Using PBEsol in GPAW, we look through 12 films with (10-10) faces one by one for a surface energy of 3.1 J/m², within 0.1 J/m². From previous calculations, the mean nearest-neighbour distance of each candidate is as follows.

```
candidate,crystal structure,film,mean nearest-neighbour distance (Å)
ZnO(10-10),wurtzite,5.6 Å,1.87
InP(10-10),wurtzite,14.4 Å,2.51
ScHf2C3(10-10),P-3m1,5.7 Å,2.11
WMoGe2(10-10),P-3m1,5.4 Å,2.59
K2HgAs(10-10),P6_3/mmc,4.5 Å,2.89
Ta2GaC(10-10),P6_3/mmc,8.0 Å,2.28
V2C(10-10),CdI2 type,12.4 Å,1.99
KAgBr2(10-10),P-3m1,3.7 Å,2.86
FeCo(10-10),R-3m,5.0 Å,2.41
YGaPb(10-10),P-62m,19.9 Å,2.85
Ta2NbC3(10-10),P-3m1,10.9 Å,2.11
MgSn2Br6(10-10),P-31m,6.2 Å,2.69
```

For films with (10-10) faces, previous results suggest that the surface energy is usually lower when the mean nearest-neighbour distance is larger. This steers the search.

The first candidate is WMoGe2(10-10), and its surface energy comes out as 1.7 J/m².

This is below the target, so we move to a crystal with a smaller mean nearest-neighbour distance, namely FeCo(10-10) (2.41 Å), which gives 2.8 J/m².

The linear estimate from the last two results is a mean nearest-neighbour distance of about 2.36 Å. The closest remaining candidate is Ta2GaC(10-10), at 2.28 Å, which gives 3.1 J/m².

That matches the target of 3.1 J/m², and the search stops after three runs.